The question addressed was at which shear strain between [001] and [100] the mean nearest-neighbour distance of NiPdPt2Si4 (Pm) attains 2.361 Å, within 0.002 Å. It was answered by PBEsol calculations performed with VASP 6.6.1. The accessible settings are restricted to 0, +1.5, +3 and +4.5 %, and no runs are possible at any other value.

The search was started at 0 %. The result was 2.372 Å. A value above the target was obtained in the first run, which used a setting at one end of the range. The search is therefore continued on the one remaining side, with +3 %. The result is 2.355 Å.

Drawing a straight line through the last two points yields about +1.9 % for the target. The next run was therefore performed at +1.5 %, giving 2.365 Å. The target of 2.361 Å is bracketed by the results for +1.5 % and +3 %, two neighbouring settings, yet it is not met within the tolerance by either. Of the two, +1.5 % comes closest, with 2.365 Å. If a straight line is drawn between the results, the target is reached at about +2.1 %.